Matching a wanted maximum zone-centre phonon frequency without LO shift within a set of crystals that contain lead

To find a crystal with a maximum zone-centre phonon frequency without LO shift of 855.5 cm⁻¹, within 20.0 cm⁻¹, among 11 crystals that contain lead, we calculate the maximum zone-centre phonon frequency without LO shift of the candidates one by one, with GFN1-xTB in tblite. Before choosing, we list the volume per atom of each candidate, which earlier calculations have already provided.

<table>
<tr><th>candidate</th><th>volume per atom (Å³)</th></tr>
<tr><td>ZnPb3Te3Se (P4/mmm)</td><td>27.94</td></tr>
<tr><td>Si5Ge2Pb (R3m)</td><td>24.71</td></tr>
<tr><td>Si3Ge2PbC2 (Pm)</td><td>17.87</td></tr>
<tr><td>Si5Sn2Pb (Cm)</td><td>25.75</td></tr>
<tr><td>Si3Ge2PbC2 (Cmm2)</td><td>17.28</td></tr>
<tr><td>Ge9Pb (Imm2)</td><td>25.73</td></tr>
<tr><td>Ge3Sn4Pb (Pm)</td><td>30.41</td></tr>
<tr><td>Si4PbC5 (P3m1)</td><td>12.32</td></tr>
<tr><td>CdPb4Se5 (I-4m2)</td><td>35.52</td></tr>
<tr><td>Si3Sn4Pb (Pmm2)</td><td>29.63</td></tr>
<tr><td>CdPb5Se6 (C2/m)</td><td>26.13</td></tr>
</table>

For crystals that contain lead, earlier results suggest that where the volume per atom is larger, the maximum zone-centre phonon frequency without LO shift is mostly lower. That points us toward the next candidate.

First we calculate CdPb4Se5 and obtain 184.5 cm⁻¹.

The value falls short, so we go to Si3Ge2PbC2 (Pm), whose volume per atom of 17.87 Å³ is smaller. We obtain 760.7 cm⁻¹.

The straight line through the two most recent results meets the target at a volume per atom near 14.97 Å³. So Si3Ge2PbC2 (Cmm2) is next, at 17.28 Å³, and it gives 728.9 cm⁻¹.

The result for Si3Ge2PbC2 (Cmm2) moved away from the target, against the rule of thumb, so the volume per atom is not all that counts. We continue with the search. We are below the target, so we move to a smaller volume per atom and take Si4PbC5 (12.32 Å³). The result is 866.8 cm⁻¹.

The search is complete after four runs, since this crystal meets the requirement.